Finding the biaxial strain in the (111) plane that gives MnNi3 (Cu3Au type) a chosen volume per atom

The question here is at which biaxial strain in the (111) plane the volume per atom of MnNi3 (Cu3Au type) reaches 10.615 Å³, within 0.020 Å³. We answer it with PBEsol calculations in VASP. We can run the calculation at -1, -0.5, 0, +0.5 and +1 %, and at no other setting.

Our starting point is 0 %, which gives 10.760 Å³.

The result so far is too high, and stretching a crystal usually gives it more volume. On that basis the search continues with −1 %, which returns 10.602 Å³. This meets the target of 10.615 Å³ within the tolerance, so no further runs are needed.